Here we search for one setting. What biaxial strain in the (0001) plane brings the density of Te (P3_121) to 6.503 g/cm³? We accept any result within 0.020 g/cm³. The runs use VASP 6.6.1 with PBE+D3(BJ). Keep in mind that we cannot pick any setting we like. Runs exist for -2, -1, 0, +1 and +2 % and nothing else.

We begin with a run at 0 %. It returns 6.610 g/cm³.

Physics tells us that stretching a crystal usually lowers its density. The value is too high, so we step to +1 %. The result is 6.533 g/cm³.

That step helped, but not enough. We take the next one in the same direction, to +2 %. It returns 6.455 g/cm³.

The search ends without a match. Settings +1 % and +2 % are neighbours, and the target of 6.503 g/cm³ falls between their results. Neither result is close enough. The nearer one is +1 %, at 6.533 g/cm³. Drawing a straight line between them, we would expect the target at about +1.4 %.